### The strain along [010] under uniaxial stress required for a given transverse strain of CoIr2RuSi8 (P2/m)

The aim is to establish the strain along [010] under uniaxial stress for which the transverse strain of CoIr2RuSi8 (P2/m) lies within 0.100 % of 1.249 %. To this end, runs at several settings were made with PBE in VASP 6.6.1. Only the settings -3, -1.5, +1.5 and +3 % are accessible to calculation.

A first calculation at +1.5 % yields -0.639 %. At this stage the result is too low. It is known that a crystal that is stretched in one direction usually shrinks across it, and the search therefore moves to -1.5 %, where the value is 0.635 %. A linear estimate from the last two results places the target near -2.9 %. The run is therefore made at -3 %, the closest setting available, and yields 1.262 %. This value lies within the tolerance, so no further runs are needed.